The question here is at which pressure the volume per atom of MgAlGaO4 (R3m) reaches 10.16 Å³, within 0.02 Å³, and we answer it with PBEsol calculations in VASP. What we have to work with is a fixed set of settings, namely 0, 3, 6 and 9 GPa.

Our opening run at 0 GPa yields 10.34 Å³. What we have so far is too high. Physics helps here: pressure lowers the volume per atom. Following that, the next setting is 6 GPa, and it gives 10.02 Å³. A straight line through the last two runs reaches the target at about 3.4 GPa. The nearest setting we can use is 3 GPa, and it gives 10.17 Å³. That is within the tolerance of the target, so the search stops here.